The shear strain between [11-20] and [1-100] required for the band gap of SiC (wurtzite) to reach 2.04 eV, within a tolerance of 0.03 eV, is located by a series of PBEsol runs in VASP 6.6.1. No settings other than 0, +2.25, +4.5 and +6.75 % were available for the calculations.

A value of 2.12 eV results from the initial calculation at 0 %. The value from the first run at an extreme setting was found to be too high, which left settings on one side only. +4.5 % was taken next and gave 1.91 eV. From a straight line through the two most recent results, the target is expected at about +1.7 %. At +2.25 %, the nearest available setting, 2.02 eV is obtained. This result is within the tolerance, so the search was concluded.